We have 12 crystals that contain chlorine and want one whose effective hole mass is 1.2 mₑ, give or take 0.1 mₑ. The effective hole mass is calculated with VASP at the PBEsol level, one crystal at a time.

Before we begin, it helps to look at the minimum direct gap of each candidate, known from earlier calculations.

| candidate | minimum direct gap (eV) |
|---|---|
| Li2TlBiCl6 (Fm-3m) | 1.406 |
| CsSr2AsCl2 (P-6m2) | 0.480 |
| Li6NCl3 (P-3m1) | 2.150 |
| K2YAuCl6 (Fm-3m) | 2.615 |
| Cs2ScAgCl6 (P-3m1) | 2.775 |
| Cs2AgSbCl6 (Fm-3m) | 2.260 |
| Cs2Sn2BrCl5 (I4/mmm) | 0.400 |
| CsMgCl3 (R-3m) | 5.130 |
| AuCl (I4_1/amd) | 1.435 |
| Cs2TeI3Cl3 (R3m) | 2.044 |
| IClO (R-3) | 1.404 |
| Na3Ca2Cl7 (I4/mmm) | 3.749 |

A helpful pattern from earlier results on crystals that contain chlorine is that a larger minimum direct gap usually comes with a larger effective hole mass. We follow it when choosing.

We begin with Cs2ScAgCl6, which gives an effective hole mass of 5.4 mₑ.

The result is above the target, so the next candidate should have a smaller minimum direct gap. We choose Cs2Sn2BrCl5, with 0.400 eV, and get 0.1 mₑ.

Fitting a straight line to the last two results, we expect the target near a minimum direct gap of 0.893 eV. We try CsSr2AsCl2, the nearest remaining candidate at 0.480 eV, and get 0.7 mₑ.

The result is below the target, so the next candidate should have a larger minimum direct gap. We choose IClO, with 1.404 eV, and get 1.2 mₑ.

That is close enough to the target of 1.2 mₑ, so the search ends with this crystal.